The question addressed here is which of 10 crystals of three elements has a formation energy of -2.499 eV/atom, within 0.040 eV/atom. The formation energy is calculated with PBEsol in the unnamed plane-wave code, one candidate at a time.

Earlier calculations provide the volume per atom for each candidate, as given in the following table.

```
candidate  structure  volume per atom (Å³)
NiAsO4        I4_1md                 9.239
AlCuRu2        I-4m2                12.998
Ti3Co2Cu      P4/mmm                13.057
AlGaO3           R3c                 9.102
GaIn6As7         R3m                27.414
Nb5Co4W       P4/mmm                14.342
CuAgI2          R-3m                24.273
TiNi6Si4       P-6m2                11.663
Ga2Ni2N       P4/mmm                12.167
AlIn4Sb5         R3m                33.490
```

Within crystals of three elements, earlier results show a higher formation energy mostly accompanying a larger volume per atom, which guides the selection.

The first crystal calculated is CuAgI2, with the result -0.179 eV/atom. Since the value is too high, a candidate with a smaller volume per atom follows, namely AlGaO3 with 9.102 Å³. The calculation gives -2.508 eV/atom. Having reached the target after two runs, the search ends with this crystal.